In this exercise we ask at which strain along [11-20] under uniaxial stress the uniaxial stress of VSiC2 (P3m1) reaches -1.703 GPa, within 0.300 GPa. We answer the question with PBEsol calculations in the unnamed plane-wave code. You are limited to the settings -1, -0.5, +0.5 and +1 %, and no runs can be made at values in between.

Our first run is at +1 %, and it comes out at 3.042 GPa. Our current result is too high, and we know that more stretching needs more tensile stress. This tells us which side of the range to search, and the next run, with +0.5 %, gives 1.545 GPa. The linear estimate based on the last two runs is about -0.58 %. Since -0.5 % is the nearest setting we have, we run there and find -1.596 GPa. This meets the target of -1.703 GPa within the tolerance, and the search is complete.